For Co2SiGe (Pmc2_1), the strain along [100] under uniaxial stress was sought at which the calculated volume per atom equals 12.488 Å³ within 0.005 Å³. All runs used PET-OMat-S in UPET 0.3.1. At -1.6, -0.8, 0, +0.8 and +1.6 %, and at no other setting, runs could be performed.

The first run, at 0 %, gives 12.515 Å³. Given that stretching a crystal usually gives it more volume, and that the value so far is too high, the next setting is -1.6 %. It gives 12.463 Å³.

Joining the last two runs by a straight line gives an estimate of about -0.83 %, and the closest setting that can be used, -0.8 %, gives 12.491 Å³. Since this is within the tolerance, no further runs are needed, and the search is complete after three runs.

The table below collects every run from the preceding text, in the order of execution.

```
strain (%)  volume per atom (Å³)
0                         12.515
-1.6                      12.463
-0.8                      12.491
```